# Which share of Li replaced by Na gives Li2Te (antifluorite) the wanted lattice parameter a

The task is to find the share of Li replaced by Na at which Li2Te (antifluorite) has a lattice parameter a of 7.23 Å, to within 0.04 Å. The calculations use PET-OMAD-S in UPET 0.3.1. Only the settings 0, 25, 62.5, 75 and 100 % are available for runs.

At 0 %, the first calculation yields 6.45 Å. The first result, taken at an end of the range, was too low. This leaves only one direction open. Running with 62.5 % gives 7.00 Å.

The last two runs define a line that meets the target near 89 %. Running at 100 %, the nearest setting, gives 7.25 Å. The result lies within the tolerance, and the target of 7.23 Å is met after three runs.